## A hunt through crystals that contain tungsten for a given elastic constant C13

Among 13 crystals that contain tungsten, we seek one whose elastic constant C13 is 91.59 GPa, within 8.00 GPa. Calculations with PET-OMAD-S in UPET check the candidates one at a time. Past calculations have worked out the volume per atom for each of these crystals. The table below collects them.

| candidate | volume per atom (Å³) |
|---|---|
| ReWTeSe9 (P3m1) | 25.600 |
| BaSrWMoO8 (I-4) | 15.446 |
| TiTa4WC6 (P3m1) | 10.661 |
| Hf2W2PbS6 (P4/mmm) | 19.070 |
| Nb2WCN2 (P3m1) | 10.588 |
| WPbO4 (I4_1/a) | 14.847 |
| TaWPC (P3m1) | 15.775 |
| TaWMoN3 (P-6m2) | 10.219 |
| WAsSe4 (I4_1/a) | 21.320 |
| W2SiC (P-6m2) | 12.344 |
| ZnPdW6 (P4/mmm) | 15.143 |
| WMoSi4 (P4/mmm) | 13.327 |
| W2Si3C5 (I-4m2) | 11.316 |

Earlier results give a useful hint, at least for crystals that contain tungsten. The volumes per atom and elastic constants C13 mostly move in opposite directions. So a candidate with a larger volume per atom likely has a lower elastic constant C13.

1. The first candidate is Nb2WCN2. Its elastic constant C13 comes out at 171.41 GPa.
2. To bring the value down, we need a larger volume per atom. WPbO4 has 14.847 Å³ and gives 49.87 GPa.
3. A linear estimate points to a volume per atom near 13.385 Å³. The nearest remaining candidate is WMoSi4, with 13.327 Å³. Its result is 96.95 GPa.

The result is within the tolerance of the target value. This crystal is the answer.